## Searching scandium-doped crystals for a given change in volume per atom

Which of 13 scandium-doped crystals has a change in volume per atom of −1.455 %, within 0.100 %? The change in volume per atom was calculated for one candidate at a time with PBE in Quantum ESPRESSO.

The distance to the site's neighbours of each candidate is known from earlier calculations and is listed in the table below.

| candidate | crystal structure | defect | mean distance to neighbours (Å) |
|---|---|---|---|
| SrHfO3 | I4/mcm | Sc-doped, cell of 40 atoms | 2.11 |
| CaLi4CdGe2 | R-3m | Sc-doped, cell of 32 atoms | 3.00 |
| Y2O3 | Ia-3 | Sc-doped, cell of 40 atoms | 2.18 |
| Al4GaInN6 | P3m1 | Sc-doped, cell of 48 atoms | 2.06 |
| Sr3Ti2NbO9 | P4/mmm | Sc-doped, cell of 30 atoms | 2.75 |
| TiRu | CsCl type | Sc-doped, cell of 32 atoms | 2.72 |
| ZrHfO4 | P2_1 | Sc-doped, cell of 24 atoms | 2.20 |
| Nb | bcc | Sc-doped, cell of 32 atoms | 2.93 |
| Zr2Hf3C5 | R-3m | Sc-doped, cell of 30 atoms | 2.35 |
| Ca4InBi | P4mm | Sc-doped, cell of 24 atoms | 3.74 |
| Al2GaInO6 | R3 | Sc-doped, cell of 40 atoms | 2.10 |
| TiAl6W | P4/mmm | Sc-doped, cell of 32 atoms | 2.84 |
| YCu4Au | F-43m | Sc-doped, cell of 24 atoms | 2.94 |

Earlier results for scandium-doped crystals show that those with a larger distance to the site's neighbours mostly have a smaller change in volume per atom. This tendency guides the choice of the next candidate.

For Sc-doped Nb, the first candidate, the calculated change in volume per atom is 0.593 %.

To lower the result, a candidate with a larger distance to the site's neighbours is needed. Sc-doped Ca4InBi, at 3.74 Å, gives −2.608 %.

The value lies below the target. Sc-doped CaLi4CdGe2, whose distance to the site's neighbours is smaller at 3.00 Å, is therefore calculated next and gives −1.438 %.

This crystal meets the target within the tolerance and is the one sought.